## A target shear modulus among crystals of space group P4/mmm

To find a shear modulus of 53.7 GPa within 4.0 GPa among 10 crystals of space group P4/mmm, the candidates are calculated one by one with PBEsol in CP2K.

Earlier calculations provide the mean nearest-neighbour distance for all candidates. These values are collected below.

| candidate | mean nearest-neighbour distance (Å) |
|---|---|
| BaTaPO2 | 2.326 |
| Al2RhRu | 2.574 |
| NbRu | 2.736 |
| BaTaNO2 | 2.213 |
| GePbTeSe | 3.025 |
| HfZn2Ge | 2.782 |
| Al2NiRu | 2.542 |
| MgZnO2 | 2.139 |
| BaTaAsO2 | 2.357 |
| LiSb | 3.107 |

Within crystals of space group P4/mmm, earlier results link a larger mean nearest-neighbour distance to a smaller value of shear modulus in most cases. The candidates are chosen accordingly.

The calculation for Al2RhRu, taken first, yields 121.8 GPa. Too high a value calls for a larger mean nearest-neighbour distance, so LiSb (3.107 Å) follows. It gives 10.8 GPa. Because the result is too low, NbRu is calculated next. Its mean nearest-neighbour distance of 2.736 Å is smaller, and it yields 61.7 GPa. From a linear estimate, the target corresponds to a mean nearest-neighbour distance of about 2.794 Å. The search continues with HfZn2Ge, whose mean nearest-neighbour distance of 2.782 Å is nearest, and obtains 54.5 GPa. This crystal matches the target 53.7 GPa, so the search stops here after four runs.